## Which of the crystals that contain oxygen has the wanted density?

This search looks among 12 crystals that contain oxygen for a density of 2.040 g/cm³ within 0.200 g/cm³. Candidates are taken one by one, and each is calculated with revPBE in SIESTA 5.4.2. The mean atomic mass of each candidate is already known and is listed below.

```
candidate   structure  mean atomic mass (u)
ZrTi2Pb3O9     P4/mmm                  63.5
KNbO3             R3m                  36.0
Al2GaInO6          Pm                  33.5
Ti2SnPbO6      P4/mmm                  51.8
CaCrO4       I4_1/amd                  26.0
Ta2O5            Pmmn                  63.1
BaCa2Ti3O9       Cmmm                  33.7
BaCuOF         P4/nmm                  59.0
TiSiO4             C2                  23.3
ZnRh2O4        spinel                  47.9
LiNbO3            R-3                  29.6
CuScO2       P6_3/mmc                  35.1
```

We can use a trend from earlier results for crystals that contain oxygen: those with a higher mean atomic mass mostly show a higher density.

1. The first candidate is ZnRh2O4, and its density comes out as 6.800 g/cm³.
2. The result lies above the target, so we pick TiSiO4, whose mean atomic mass of 23.3 u is lower. Its result is 2.150 g/cm³.

The target is met by TiSiO4, at 2.150 g/cm³.